The question is which of 15 crystals of four elements has a formation energy of -1.0559 eV/atom, within 0.1000 eV/atom. I calculate the formation energy with PBE in GPAW, one candidate at a time. The mean nearest-neighbour distance of each candidate is known from earlier calculations and appears in the table below.

\begin{tabular}{lr}
\hline
candidate & mean nearest-neighbour distance (Å) \\
\hline
Mg2Cd3Te4Se (Cm) & 2.7582 \\
LiInSnSb2 (P-4m2) & 2.9893 \\
Ba2HgB2O6 (R-3m) & 1.7458 \\
Cu12SiGeSn2 (Fmm2) & 2.5943 \\
ZrNb2CN2 (Immm) & 2.2177 \\
AlNiPtIr (R3m) & 2.4875 \\
SrTiAl2O6 (P4/mmm) & 1.9845 \\
Rb2SnPbI6 (P4/mmm) & 3.4077 \\
Cu2GePbSe4 (I-4) & 2.5239 \\
Cs2AlCuI6 (P4/mmm) & 3.0601 \\
Sn3PO4F3 (R3) & 1.8600 \\
ZrHfSi2O8 (Cmm2) & 1.8531 \\
Ti2ZnNiO6 (R3) & 1.9187 \\
LaTi2TaO8 (I-4m2) & 1.8978 \\
CeTi2Sn2Sb (P4mm) & 2.9837 \\
\hline
\end{tabular}

For crystals of four elements, earlier results show the mean nearest-neighbour distance and the formation energy mostly rising together. I use this to pick the next candidate.

1. For Ba2HgB2O6, the first candidate, the formation energy comes out at -2.2377 eV/atom.
2. The value is too low. Next is ZrNb2CN2, with a larger mean nearest-neighbour distance of 2.2177 Å, and it gives -1.1102 eV/atom.

That is within the tolerance, so this is the crystal the search was for.